Here we search for the pressure at which the mean nearest-neighbour distance of TiSe2 (CdI2 type) equals 2.5387 Å to within 0.0007 Å, using PBE+D3(BJ) in VASP. The settings we can compute are limited to 0, 0.5, 1, 1.5 and 2 GPa.

To begin with, we calculate at 0 GPa and get 2.5409 Å.
So far the result is too high. We know that pressure usually brings the atoms closer together, and that points the search toward 0.5 GPa. The run with 0.5 GPa gave 2.5374 Å.
Neither 0 GPa nor 0.5 GPa gets within the tolerance of the target, although 2.5387 Å sits between their results and the two settings are neighbours. The closer result belongs to 0.5 GPa, at 2.5374 Å. Drawing a straight line between the two results, the target would be reached at about 0.31 GPa.